I look among 11 crystals of the NiAs type that contain nitrogen for one with a density of 6.54 g/cm³ within 0.30 g/cm³, calculating each candidate in turn with PET-OMat-S in UPET. The table gives the known mean atomic mass of each candidate.

| candidate | mean atomic mass (u) |
|---|---|
| AlN | 20.5 |
| TaN | 97.5 |
| MoN | 55.0 |
| VN | 32.5 |
| CrN | 33.0 |
| FeN | 34.9 |
| NbN | 53.5 |
| GaN | 41.9 |
| InN | 64.4 |
| WN | 98.9 |
| GdN | 85.6 |

Among crystals of the NiAs type that contain nitrogen, those with a higher mean atomic mass have mostly shown a higher density in earlier results. I relied on this when selecting candidates. For FeN, the first candidate, I get 7.22 g/cm³. To bring the value down, I pick CrN, with a lower mean atomic mass (33.0 u), and get 6.67 g/cm³. So this crystal is the one I was looking for, found after two runs.